## Crystals that contain sulfur: selection by mean nearest-neighbour distance

Which of 12 crystals that contain sulfur has a mean nearest-neighbour distance of 2.1223 Å, within 0.0100 Å? Candidates are calculated one by one with PBE+D3(BJ) in GPAW.

Available beforehand: mean atomic mass for every candidate.

| candidate | structure | mean atomic mass (u) |
|---|---|---|
| TaSnS4 | P-3m1 | 71 |
| Hf4Se7S | Cm | 108 |
| Bi4TeSe2S3 | P2/m | 122 |
| NbGaS4 | P2/m | 48 |
| Pd3P2S8 | P-3m1 | 49 |
| GaIn3S4 | Cm | 68 |
| ZrSn2Te3SeS2 | P3m1 | 95 |
| ReTeS | R3m | 115 |
| ReTeS | P-6m2 | 115 |
| Zr5Se8S2 | P-3m1 | 77 |
| Ta2Te3S | P3m1 | 129 |
| TaReS4 | Pm | 83 |

The choice follows a trend seen before in crystals that contain sulfur. A higher mean atomic mass there mostly means a larger mean nearest-neighbour distance.

Starting point Zr5Se8S2, result 2.6468 Å.

Result too high. Next candidate Pd3P2S8, mean atomic mass 49 u, lower than before. Result 2.1186 Å.

This crystal is the one the search was looking for.